## A wanted volume per atom among crystals of space group I4/mcm that contain oxygen: work so far

Among 11 crystals of space group I4/mcm that contain oxygen, I am looking for one with a volume per atom of 13.21 Å³, within 0.10 Å³. I calculate the volume per atom one candidate at a time with HSE06 in VASP 6.6.1. The candidates are listed below with their known values of mean atomic mass.

```
candidate,mean atomic mass (u)
CaZrO3,35.9
CdTiO3,41.7
SrHfO3,62.8
ZrZnO3,40.9
SrSnO3,50.9
TiZnO3,32.2
SnPbO3,74.8
ZnSnO3,46.4
CaSnO3,41.4
CaTiO3,27.2
SrZrO3,45.4
```

Earlier results for crystals of space group I4/mcm that contain oxygen indicate that the volume per atom tends to be larger when the mean atomic mass is higher, so I chose candidates with this in mind. I started with TiZnO3. Its volume per atom comes out as 10.36 Å³. Since the result is too low, I moved to SrHfO3, whose mean atomic mass is higher at 62.8 u. The result is 13.55 Å³. Since the result is too high, I moved to SrSnO3, whose mean atomic mass is lower at 50.9 u. The result is 13.23 Å³. With this result, I have found the crystal I was looking for, after three runs.